### Finding the number of layers at which HgSnSe2 (Cm) reaches a target band gap

At which number of layers does the band gap of HgSnSe2 (Cm) reach 0.89 eV, within 0.04 eV? Calculations with r2SCAN+D3(BJ) in GPAW are used to find it. The crystal structures had been relaxed beforehand with PBE+D3(BJ). Only the settings 1, 2, 3 and 4 layers are available for runs.

A first calculation at 1 layer yields 1.62 eV.
Because the first run sat at the edge of the range and its value was too high, the search can only move in one direction. 2 layers is next and yields 1.10 eV.
The change was in the right direction but too small. A run further on, at 3 layers, yields 0.89 eV.
That meets the target of 0.89 eV. Search complete.